This section looks for an effective hole mass of 0.30 mₑ among 11 crystals that contain phosphorus, with a tolerance of 0.04 mₑ. Calculations use r2SCAN+rVV10 in VASP 6.6.1 and are done one by one. The following table gives the band gap of every candidate. The values come from earlier calculations.

| candidate | band gap (eV) |
|---|---|
| AlSbP2 (Cm) | 0.6 |
| SiPS3 (Pc) | 1.9 |
| GePS3 (Pc) | 2.4 |
| Al2GaP2N (P3m1) | 0.5 |
| LiMgP (half-Heusler) | 1.9 |
| Mg2AsPSe6 (R3) | 1.9 |
| Ca3PN (Pm-3m) | 1.1 |
| GaInAsP (P-4m2) | 0.9 |
| MgSnP2S6 (C2) | 1.8 |
| SnPS3 (R-3) | 1.7 |
| Al2B4P3N3 (Amm2) | 0.9 |

For crystals that contain phosphorus, a larger band gap mostly goes with a larger effective hole mass. The choice of candidate follows this.

A first calculation on Al2B4P3N3 gives 0.62 mₑ.

The result exceeds the target. We move to Al2GaP2N, with a smaller band gap of 0.5 eV, and get 0.32 mₑ.

This meets the target of 0.30 mₑ. The search ends here.